At which biaxial strain in the (11-20) plane does the mean nearest-neighbour distance of Si3Ge (P-6m2) reach 2.375 Å, within 0.002 Å? We answered this with calculations using Tersoff in LAMMPS 22 Jul 2025. Calculations are available only at -0.75, 0, +0.75 and +1.5 %, so the answer is limited to these settings.

The search began at 0 %, where the value is 2.364 Å. The value so far is too low, and since stretching a crystal usually moves its atoms apart, the next run moved to +1.5 %, which gave 2.380 Å.

The last two runs, joined by a straight line, suggest roughly +1.03 %, and the nearest setting we could use, +0.75 %, yields 2.372 Å. Since the target of 2.375 Å lies between the results for +0.75 % and +1.5 %, which are neighbours among the available settings, and neither is within the tolerance, the search finds no suitable setting. The best is +0.75 % with 2.372 Å. A straight line through both results meets the target near +1.03 %.